# Picking one of the crystals that contain carbon by its formation energy

The question was which of 15 crystals that contain carbon had a formation energy of -0.83 eV/atom, within 0.04 eV/atom. I calculated the formation energy for one candidate at a time with PET-OMat-S in UPET. Values of mean nearest-neighbour distance for all candidates were available from earlier calculations, as follows:

<table>
<tr><th>candidate</th><th>structure</th><th>mean nearest-neighbour distance (Å)</th></tr>
<tr><td>TaAl5Si2C4</td><td>P-3m1</td><td>2.18</td></tr>
<tr><td>TiC</td><td>rock salt</td><td>2.17</td></tr>
<tr><td>V3MoC2</td><td>P-3m1</td><td>2.04</td></tr>
<tr><td>ZrSiC2</td><td>R3m</td><td>1.99</td></tr>
<tr><td>Ti4C3N</td><td>Pm-3m</td><td>2.16</td></tr>
<tr><td>HfNb3Mo2C3</td><td>P3m1</td><td>2.18</td></tr>
<tr><td>TiNbMoC2</td><td>R3m</td><td>2.14</td></tr>
<tr><td>GaAgB4C4</td><td>P2/m</td><td>1.69</td></tr>
<tr><td>VGaGeC</td><td>R3m</td><td>2.04</td></tr>
<tr><td>HfNbSi2C4</td><td>P3m1</td><td>1.97</td></tr>
<tr><td>Zr5TaSi2C4</td><td>P-3m1</td><td>2.38</td></tr>
<tr><td>TaNb4C5</td><td>R-3m</td><td>2.24</td></tr>
<tr><td>HfTaVC2</td><td>R3m</td><td>2.16</td></tr>
<tr><td>HfTi2MoC4</td><td>P2/m</td><td>2.19</td></tr>
<tr><td>TaCrC2</td><td>P4/mmm</td><td>2.16</td></tr>
</table>

For crystals that contain carbon, a larger mean nearest-neighbour distance had mostly gone with a lower formation energy in earlier results. I chose candidates with that in mind.

My first pick was TaAl5Si2C4, with a result of 0.04 eV/atom. That was too high, so I took a crystal with a larger mean nearest-neighbour distance next: Zr5TaSi2C4, with a mean nearest-neighbour distance of 2.38 Å. It gave -0.83 eV/atom. With this crystal inside the tolerance, the search was complete after two runs.